The aim was to find the pressure at which the lattice parameter a of LaInPd2 (P6_3/mmc) reached 4.5995 Å, within 0.0060 Å. This was answered with PET-OMat-S calculations in UPET. Only the settings 0, 2, 4 and 8 GPa were available for the runs.

At 0 GPa, the first run gave 4.7106 Å. The next setting, 2 GPa, was chosen on the side indicated by the fact that pressure usually shortens the lattice parameters, as the value so far was too high. It gave 4.6772 Å. From the last two runs, a linear estimate pointed to about 6.7 GPa. At 8 GPa, the nearest setting available, the result was 4.6003 Å. This was within the tolerance, and the search ended after three runs.

The table below records every run in the order in which it was carried out.

```json
[
  {"pressure (GPa)": 0, "a (Å)": 4.7106},
  {"pressure (GPa)": 2, "a (Å)": 4.6772},
  {"pressure (GPa)": 8, "a (Å)": 4.6003}
]
```